# The work function of films that contain tellurium: a targeted screening

The task is to find, among 10 films that contain tellurium, a crystal with a work function of 4.85 eV to within 0.03 eV. Each candidate is calculated in turn with PBEsol in the unnamed plane-wave code. The mean nearest-neighbour distance of each candidate is known from earlier calculations and is listed in the following table.

| candidate | crystal structure | film | mean nearest-neighbour distance (Å) |
|---|---|---|---|
| Cu2SnTe3(010) | Imm2 | 6.4 Å | 2.539 |
| Bi2Sb2Te5S(010) | Cm | 6.4 Å | 2.796 |
| FeCoTe2(100) | Imm2 | 5.9 Å | 2.432 |
| Ta2NbTe6(010) | C2/m | 5.4 Å | 2.672 |
| Ba3Sr2Mo15Te15(0001) | – | 11 Å, Sr at the surface | 2.784 |
| Hf5Ge3Pb2Te5(100) | – | 10 Å, Pb at the surface | 2.858 |
| Hf5Ge3Sn2Te5(100) | – | 10 Å, Sn at the surface | 2.843 |
| V2SbTeS(010) | P2_1/m | 8.3 Å | 2.405 |
| Co3Te4S2(010) | – | 9 Å, S at the surface | 2.365 |
| ThSbTe(100) | P4/nmm | 4.4 Å | 3.139 |

Among films that contain tellurium, a larger mean nearest-neighbour distance has mostly gone with a smaller work function in earlier results, which helped direct the search.

The first candidate is Ba3Sr2Mo15Te15(0001), whose work function comes out as 3.47 eV.

This is too low, so a crystal with a smaller mean nearest-neighbour distance comes next: Co3Te4S2(010), whose mean nearest-neighbour distance is 2.365 Å. It gives 5.04 eV.

From the last two results, a linear estimate suggests a mean nearest-neighbour distance of about 2.416 Å. Among the remaining crystals, V2SbTeS(010) (2.405 Å) lies nearest and gives 4.55 eV.

Taken together, the results so far and the rule that guided the search place the wanted crystal at a mean nearest-neighbour distance between 2.365 Å and 2.405 Å, yet none of the candidates still untried falls in that interval. The closest result came from Co3Te4S2(010), at 5.04 eV, and the search ends here after three runs.